# Mean nearest-neighbour distance of SiGe (Ama2) as a function of strain along [010] under uniaxial stress

Calculations with PBEsol in GPAW 26.7.0 are carried out at several settings of strain along [010] under uniaxial stress in order to determine where the mean nearest-neighbour distance of SiGe (Ama2) reaches 2.3887 Å, within 0.0007 Å. The set of admissible settings is restricted to -2, -1, 0, +1 and +2 %.

At 0 %, the starting point, the calculation returns 2.3817 Å. With the value too low, the relation that stretching a crystal usually moves its atoms apart determines the side on which to continue. The run at +1 % returns 2.3853 Å. A straight line through the last two runs reaches the target at about +1.9 %. The nearest available setting is +2 %, which gives 2.3890 Å. This result is within the tolerance, and the search ends after three runs.

A complete record of the runs described above, in the order of execution, is given below.

| strain (%) | mean nearest-neighbour distance (Å) |
|---|---|
| 0 | 2.3817 |
| 1 | 2.3853 |
| 2 | 2.3890 |